# Which of the crystals with the rock-salt structure has the wanted transverse speed of sound

Which of 14 crystals with the rock-salt structure has a transverse speed of sound of 2.1 km/s, within 0.1 km/s? The transverse speed of sound is calculated for one candidate at a time, with PET-OMat-S in UPET 0.3.1.

The mean nearest-neighbour distance of every candidate is known from earlier calculations. Here they are.

| candidate | mean nearest-neighbour distance (Å) |
|---|---|
| SnP | 2.80 |
| CdTe | 3.07 |
| ScP | 2.66 |
| YS | 2.76 |
| CeS | 2.85 |
| CrTe | 2.86 |
| PbTe | 3.29 |
| TiAs | 2.60 |
| YAs | 2.92 |
| BaS | 3.23 |
| CrC | 2.03 |
| LiCl | 2.57 |
| SiSn | 2.83 |
| LuBi | 3.12 |

We choose by mean nearest-neighbour distance. For crystals with the rock-salt structure, a larger mean nearest-neighbour distance has mostly gone with a lower transverse speed of sound. We begin with LiCl and get 3.1 km/s. That is too high. So a crystal with a larger mean nearest-neighbour distance is next: CrTe, with 2.86 Å. It gives 2.0 km/s. This crystal fits. The search stops here.